### The band gap of TiGeO3 (R-3) as a function of pressure

We look for the pressure that brings the band gap of TiGeO3 (R-3) to 1.11 eV, to within 0.01 eV, calculating with PBEsol in the unnamed code. The settings available for the runs were 0, 0.3, 0.7, 1.5, 5, 7.5 and 10 GPa, and no others.

The first run, at 1.5 GPa, gives 1.01 eV. The value is below the target. With only one run we cannot tell which direction helps, so we try 0.7 GPa as well, which gives 1.07 eV. A straight line through the last two runs reaches the target at about 0.17 GPa. The nearest available setting is 0.3 GPa, which gives 1.10 eV. The result is within the tolerance, so the search is complete after three runs in total.